10 crystals that contain germanium are candidates. Goal: effective hole mass 0.37 mₑ within 0.05 mₑ. The effective hole mass of each is computed in turn with rSCAN in GPAW. The calculations use structures relaxed earlier with rev-vdW-DF2.

The minimum direct gap of each candidate is known from earlier calculations:

| candidate | minimum direct gap (eV) |
|---|---|
| Ge4TeSeS2 (Pm) | 0.858 |
| Ge3I4Br2 (P-3m1) | 1.477 |
| ScGe2SbSe5 (P3m1) | 0.759 |
| Ge2PBr (Pmn2_1) | 1.379 |
| Ge4Se3S (Pm) | 1.181 |
| Ge3Cl8 (P2_1/c) | 1.863 |
| Sc2Ge2Te5 (P-3m1) | 0.749 |
| Ge2BiSbTe5 (P3m1) | 0.397 |
| Ge4Te2SeS (Pm) | 0.706 |
| GeO (Pnma) | 1.905 |

Guide for the choice: in earlier results on crystals that contain germanium, those with a larger minimum direct gap mostly had a larger effective hole mass.

The search begins with Ge4Se3S, which gives 0.56 mₑ.

A candidate with a smaller minimum direct gap should bring the value down. The next one is Ge4TeSeS2, whose minimum direct gap is 0.858 eV, and it gives 0.52 mₑ.

Above target. Ge4Te2SeS, whose minimum direct gap is smaller at 0.706 eV, gives 0.20 mₑ.

The last two results, joined by a straight line, place the target near a minimum direct gap of 0.787 eV. ScGe2SbSe5, with 0.759 eV, is closest of those left. Result: 0.46 mₑ.

Too high. Next is Sc2Ge2Te5, with the smaller minimum direct gap of 0.749 eV, giving 0.44 mₑ.

The search ended without a match. The results so far and the search rule place the wanted minimum direct gap between 0.706 eV and 0.749 eV. No untried candidate falls in that range. The closest result was for Sc2Ge2Te5, at 0.44 mₑ.